## Screening crystals of space group Immm for a target Debye temperature

Question: which of 9 crystals of space group Immm has a Debye temperature of 642 K, within 20 K? The Debye temperature is calculated for one candidate at a time with PET-OMAD-S in UPET 0.3.1.

Volume per atom of each candidate, from earlier calculations:

```
candidate  volume per atom (Å³)
Li9Bi2Sb                   17.9
NbW2C3                     10.5
Ge3PbO8                    10.6
Cu2Pt                      12.6
ZrHf2C3                    12.4
Ta2AlGe                    16.4
HfTiB4                      9.1
Hf2Ti5N7                    9.9
FeW2B2                     10.1
```

Among crystals of space group Immm, those with a larger volume per atom have mostly had a lower Debye temperature in earlier results. The choice follows this trend. First run on HfTiB4: 818 K. The result is too high. The next candidate is Cu2Pt, with a larger volume per atom of 12.6 Å³. It gives 268 K. From a linear estimate the target lies at a volume per atom of about 10.2 Å³. FeW2B2, with 10.1 Å³, comes nearest of those left and gives 548 K. Linear estimate from the last two results: volume per atom about 9.3 Å³. Closest remaining candidate Hf2Ti5N7 (9.9 Å³) gives 650 K. This crystal is the one sought. Search complete.